### VMo4Si2Ge (I4/mcm): choice of thickness of a film with (101) faces for a target density of states near the Fermi level

The target is a density of states near the Fermi level of 0.459 states/eV per atom for VMo4Si2Ge (I4/mcm), with a tolerance of 0.007 states/eV per atom. The setting varied is thickness of a film with (101) faces. Each run is an HSE06 calculation in the unnamed code. Structures were relaxed beforehand with r2SCAN. Runs are available only at 4.3, 6.5, 8.6 and 10.8 Å.

The first calculation is done at 4.3 Å. It gives 0.406 states/eV per atom.

The search began at the end of the range. That first value was too low. So the remaining settings all lie on one side. Next comes 6.5 Å, which gives 0.459 states/eV per atom. This lies close enough to the target of 0.459 states/eV per atom. The search stops after two runs.